The question is at which biaxial strain in the (100) plane the density of states near the Fermi level of Ti2PtIrSi4 (Pm) reaches 0.465 states/eV per atom, within 0.006 states/eV per atom. I answered it with SCAN calculations in VASP 6.6.1. The setup allows runs at -3, -1.5, 0, +1.5 and +3 % and at no other settings.

The first setting is 0 %. The result is 0.433 states/eV per atom. The value lies below the target. To learn which way to go, a second run was made at -3 %, giving 0.376 states/eV per atom. Drawing a straight line through the last two results puts the target near +1.7 %. I ran the nearest setting, +1.5 %, and got 0.469 states/eV per atom. That is within the tolerance of the target, so the search ends here.